Screening of crystals of three elements for a wanted effective hole mass

Calculations with PBEsol in VASP are made for one candidate at a time, to find which of 12 crystals of three elements has an effective hole mass of 1.616 mₑ within 0.060 mₑ. Values of the minimum direct gap, obtained in earlier calculations, are given for each candidate in the following table.

| candidate | minimum direct gap (eV) |
|---|---|
| Al2In3P5 (I-4m2) | 1.21 |
| Sc5B2N7 (C2/m) | 0.91 |
| MgZn5S6 (R3) | 2.28 |
| BPC2 (P222_1) | 0.60 |
| Pb5Te4S (C2/m) | 0.55 |
| Ga5Sb4P (I-4) | 0.30 |
| InAg7S4 (C2/m) | 0.98 |
| TaAgO3 (cubic perovskite) | 2.15 |
| ZnPb3Se4 (P3m1) | 1.23 |
| ZrTiO4 (I4_1/a) | 3.28 |
| Al5InP6 (P31m) | 2.09 |
| HfSnO4 (I4_1md) | 2.23 |

Earlier results for crystals of three elements indicate that a larger minimum direct gap mostly comes with a larger effective hole mass, and the candidates are chosen with this in mind.

The first candidate is MgZn5S6, for which an effective hole mass of 0.471 mₑ is obtained.

The value lies below the target. The next candidate, ZrTiO4, has a larger minimum direct gap (3.28 eV) and yields 1.661 mₑ.

With this result, the search is concluded. This crystal meets the target.